This section searches for the strain along [0001] under uniaxial stress that gives AlN (wurtzite) a volume per atom of 10.35 Å³, within 0.01 Å³, using PET-OMAD-S in UPET 0.3.1. The workflow can run calculations only at -2, -1, 0, +1 and +2 %.

The first run, at 0 %, gives 10.47 Å³.
So far the result is too high, and stretching a crystal usually gives it more volume. The search therefore moves to -1 %, on the side that corrects this, and obtains 10.40 Å³.
A linear estimate based on the last two runs points to about -1.7 %. At -2 %, the closest setting available, we obtain 10.35 Å³.
With that, the target is reached within the tolerance and the workflow stops.